Goal: among 9 crystals that contain zinc, one with a longitudinal speed of sound of 7.182 km/s, within 0.040 km/s. Candidates run one by one with rigid-ion Morse in LAMMPS 22 Jul 2025.

The volume per atom of each candidate is known from earlier calculations.

| candidate | volume per atom (Å³) |
|---|---|
| Zn2SiSnO6 (P2_1/c) | 9.7 |
| MgZnSn2O6 (Cm) | 12.0 |
| MgZn4O5 (P6_3mc) | 11.7 |
| MgZn3Si4O12 (C2) | 11.1 |
| MgZnO2 (P4/nmm) | 9.3 |
| MgZn5O6 (P31m) | 11.7 |
| MgZnGe2O6 (Cm) | 10.9 |
| Zn4SiSnO8 (F-43m) | 10.5 |
| Zn4SiGeO8 (I-4) | 11.7 |

For crystals that contain zinc, earlier results link a larger volume per atom mostly to a lower longitudinal speed of sound, which guides the next choice.

Run 1 is MgZnSn2O6, with longitudinal speed of sound at 4.887 km/s. That is too low, so the next candidate has a smaller volume per atom: MgZnO2, with 9.3 Å³. It gives 7.673 km/s. By a straight line through the last two points, the target lies near 9.8 Å³ in volume per atom. Zn2SiSnO6 (9.7 Å³) is nearest and gives 7.169 km/s. It is within tolerance, so this is the crystal sought.